We want the biaxial strain in the (111) plane at which CaTe (rock salt) has a minimum direct gap of 2.540 eV, with a tolerance of 0.020 eV. Each run is a TPSS calculation in VASP. Only the following settings can be used in a run: -3, -2, -1 and 0 %.

At 0 %, the first run gives 2.717 eV. The result of the first run, made at the edge of the range of settings, was above the target. This leaves settings on one side only. Of these, −2 % is run next, with the result 2.570 eV. That was a step in the right direction, though not far enough. At −3 %, further on, the result is 2.488 eV. Here the search stops without success. The closest result is 2.570 eV, from −2 %. It is one of two neighbouring settings, −3 % and −2 %, whose results lie on either side of the target of 2.540 eV. Neither is within the tolerance. A straight line between these two results meets the target at about −2.4 %.